We look for the strain along [111] under uniaxial stress at which AlP (zinc blende) has a volume per atom of 21.423 Å³. A deviation of up to 0.020 Å³ is accepted. Each run is a GFN1-xTB calculation with tblite. Only the settings -1, 0, +1 and +2 % are available for runs.

We start at 0 %. The result is 21.500 Å³.

The last result is too high. The relevant physics is that stretching a crystal usually gives it more volume. −1 % lies on the side this suggests. Its result is 21.380 Å³. The target of 21.423 Å³ lies between the results for −1 % and 0 %. These two settings are neighbours. Neither result falls within the tolerance. The nearest is −1 %, at 21.380 Å³. A linear estimate puts the matching setting at about −0.6 %.